Locating the share of Al replaced by Ga at which LiAlO2 (P3m1) reached the desired volume per atom

Calculations with PBE+D4 in CP2K were made to find at which share of Al replaced by Ga the volume per atom of LiAlO2 (P3m1) would come to 10.49 Å³, with a tolerance of 0.06 Å³. Only the settings 0, 33.3, 66.7 and 100 % were open to calculation.

The value obtained in the first run, at 0 %, was 10.00 Å³. The opening run sat at the limit of the available settings and fell short of the target. With every remaining setting lying on one side, 66.7 % followed and gave 10.64 Å³.

Since the results at 0 % and 66.7 % lay on either side of the target, 33.3 % was chosen next, between them. The value there was 10.32 Å³. The results for 33.3 % and 66.7 %, two neighbouring settings, bracketed the target of 10.49 Å³ without either lying within the tolerance, so no setting was found. The closest result, 10.64 Å³, came from 66.7 %. A linear estimate put the crossing at about 51 %.